The question is which biaxial strain in the (11-20) plane gives ZnS (wurtzite) a density of 4.059 g/cm³, within 0.010 g/cm³. It is answered by calculations with PBEsol, carried out in SIESTA. Calculations are available only at the following settings: -3, -1.5, 0, +1.5 and +3 %.

The first run, at 0 %, gives 4.124 g/cm³.
As the result to date is too high, and because stretching a crystal usually lowers its density, the search moves to +3 %. This gives 3.981 g/cm³.
The last two runs, joined by a straight line, point to about +1.4 %. The nearest setting that can be used is +1.5 %, giving 4.053 g/cm³.
As this falls within the tolerance, the search is complete.